The aim is the biaxial strain in the (001) plane at which TiSiO4 (Cmmm) has a strain normal to the plane of 1.00 % (tolerance 0.10 %). Runs were done with PBE in GPAW 26.7.0. Only -2, -1, +1 and +2 % can be run, and nothing in between.

A first run at +1 % yields -0.55 %. The last value is too low, and a crystal that is stretched in a plane usually gets thinner across it. The next setting is therefore -2 %, with a result of 1.26 %. The target is bracketed by -2 % and +1 %. At -1 %, between the two, the result is 0.60 %. The target of 1.00 % falls between the results for -2 % and -1 %, which are adjacent settings, and both miss it by more than the tolerance. Best available: -2 %, giving 1.26 %. A straight line between the two reaches the target near -1.6 %.